We want the biaxial strain in the (0001) plane at which Al3Ga5Se6S2 (P3m1) has a volume per atom of 24.248 Å³, to within 0.080 Å³. The runs below use SevenNet-0+D3(BJ) in SevenNet. Keep in mind that the calculations are available at -1, 0, +1 and +2 % and at no other settings.

Run 1 is at 0 % and yields 24.043 Å³. At this point the result is too low. It is known that stretching a crystal usually gives it more volume. Following that, the next run uses +2 %, and the value there is 24.820 Å³.

With the target bracketed by 0 % and +2 %, we choose +1 % in between. This gives 24.440 Å³. This search finds no acceptable setting. The results for the adjacent settings 0 % and +1 % lie on either side of 24.248 Å³, and both fall outside the tolerance. +1 % is closer, with 24.440 Å³. By linear interpolation, the target corresponds to roughly +0.5 %.